### The electron affinity of GeSnSe2S2 (single layer) as a function of strain along a shortest lattice vector under uniaxial stress

At which strain along a shortest lattice vector under uniaxial stress does the electron affinity of GeSnSe2S2 (single layer) come to 5.510 eV, within 0.002 eV? We answer this with WC calculations in GPAW 26.7.0. Calculations are available only at -2, -1, 0, +1 and +2 %.

The calculation at +1 %, the starting point, gives 5.643 eV. With the value too high and only one point available, the direction is unclear. A second run at −1 % gives 5.511 eV. This result lies within the tolerance, which ends the search after two runs.